**ThO2 (fluorite): setting the in-plane stress by biaxial strain in the (001) plane**

For ThO2 (fluorite), we search for the biaxial strain in the (001) plane that gives an in-plane stress of 6.3 GPa, with a tolerance of 0.8 GPa. The calculations use PBEsol in VASP 6.6.1. You can pick from -2, -1, +1 and +2 %, and no other settings are possible for the runs.

Starting at -2 %, we obtain -8.6 GPa. We know that more stretching needs more tensile stress. With the current value too low, that points towards +1 %, and the run there gives 4.0 GPa. Drawing a straight line through the last two results, the target lies near +1.5 %. The nearest available setting, +2 %, gives 7.9 GPa. Between +1 % and +2 % there is no further setting to try, and neither of them lands within the tolerance of the target. Of the two, +2 % comes closest with 7.9 GPa. If we draw a straight line between the results, 6.3 GPa is reached at about +1.6 %.